This entry seeks a crystal with a Debye temperature of 475.15 K, within 10.00 K, among 12 crystals that contain hafnium. Each candidate is calculated in turn with MACE-MPA-0, using MACE 0.3.16. Each candidate's mean atomic mass, known beforehand, is given in the table below.

| candidate | mean atomic mass (u) |
|---|---|
| SrHf2SnO6 (P4/mmm) | 65.9 |
| HfCo2Cu (P3m1) | 90.0 |
| HfTaNb2Si8 (Imm2) | 64.2 |
| Hf3Si3N8 (R3) | 52.3 |
| Hf2CoPd3Si4 (C222) | 84.8 |
| CaHfPd4P4 (C2/m) | 76.8 |
| HfTiPb2O6 (Amm2) | 73.7 |
| HfTi3Se8 (C2/m) | 79.5 |
| ZrHfNb2N4 (Pmm2) | 63.9 |
| HfVMn2 (Heusler) | 84.8 |
| HfTa2Nb2N5 (I4mm) | 79.6 |
| HfNbSi2O8 (I-4m2) | 38.0 |

For crystals that contain hafnium, earlier calculations indicate that the Debye temperature is mostly lower where the mean atomic mass is higher. The selection of candidates follows this trend. The first calculation, for ZrHfNb2N4, yields 613.36 K. The value lies above the target, so HfTi3Se8, whose mean atomic mass of 79.5 u is higher, is calculated next, giving 279.31 K. From the last two results, a linear estimate suggests a mean atomic mass of about 70.4 u. The remaining candidate nearest to this is HfTiPb2O6 (73.7 u), giving 267.80 K. With HfTiPb2O6, the search moves away from the target despite the rule of thumb, indicating that more than the mean atomic mass matters. With the result below the target, HfTaNb2Si8 follows, having a mean atomic mass of 64.2 u, which is lower. Its result is 481.22 K. That result is within the tolerance, and this crystal is therefore the one sought.